Among 9 crystals of space group Im-3m that contain rhodium, we seek a bulk modulus of 213.4 GPa, allowing a deviation of 4.0 GPa. Calculations with PBEsol in VASP proceed one candidate at a time. Earlier calculations give the formation energy of each candidate, as the following table lists.

| candidate | formation energy (eV/atom) |
|---|---|
| Al4RhIr3 | −0.9826 |
| Al4Rh3Ir | −1.0573 |
| Sc4AgRh3 | −0.7757 |
| ZnAl3Rh4 | −0.9561 |
| Mg4AuRh3 | −0.4792 |
| Zn3AlRh4 | −0.5705 |
| Sc4Ag3Rh | −0.4357 |
| Al4Ni3Rh | −0.7490 |
| Al4NiRh3 | −0.9564 |

The choice of the next candidate follows a trend seen in earlier results for crystals of space group Im-3m that contain rhodium: a higher formation energy mostly comes with a lower bulk modulus.

We begin with Sc4AgRh3, which gives 136.5 GPa. We are below the target and move to Al4Rh3Ir, whose formation energy of −1.0573 eV/atom is lower. This gives 222.0 GPa. Drawing a straight line through the two latest results, we expect the target at a formation energy of roughly −1.0290 eV/atom. Al4RhIr3, with −0.9826 eV/atom, lies nearest among the rest. It yields 239.9 GPa. Here Al4RhIr3 departs from the expected trend and moves away from the target, so more than the formation energy matters. The search continues. Since the result exceeds the target, the next candidate has a higher formation energy. We take ZnAl3Rh4 (−0.9561 eV/atom) and find 211.6 GPa. Here the result agrees with the target of 213.4 GPa, which identifies this crystal as the one sought.